This part looks for a crystal among 12 crystals that contain indium whose transverse speed of sound is 2.2 km/s, with a tolerance of 0.1 km/s. Candidates are calculated one after the other with MACE-MPA-0+D3(BJ), using MACE. For each candidate, the volume per atom has been calculated before, and the values are given in the table below.

| candidate | structure | volume per atom (Å³) |
|---|---|---|
| Sc2AlInO6 | R3 | 11.13 |
| MgZn2GaInO6 | Pm | 12.11 |
| GaInSb2 | R3m | 31.72 |
| ScInCu2O4 | P312 | 13.47 |
| Ga2In4Sb3P3 | Cm | 27.78 |
| NaSrIn3P4 | P-43m | 27.40 |
| Lu2GaInO6 | P-6m2 | 12.85 |
| In3Sb3Te4SeS4 | Cm | 27.06 |
| YSc2In3N6 | C2/m | 12.51 |
| Al2In2Sb3P | Pmm2 | 29.02 |
| Sc2Al2InN5 | I4/mmm | 10.57 |
| ScGa2InO6 | R3 | 10.98 |

For crystals that contain indium, previous calculations suggest that a larger volume per atom usually goes together with a smaller value of the transverse speed of sound. The search made use of this trend.

1. The first calculation is for Sc2Al2InN5 and gives 5.2 km/s.
2. The result lies above the target, so Al2In2Sb3P is tried next, as its volume per atom is larger (29.02 Å³). It gives 2.1 km/s.

This result is close enough to the target of 2.2 km/s, so the search ends with this crystal after two runs.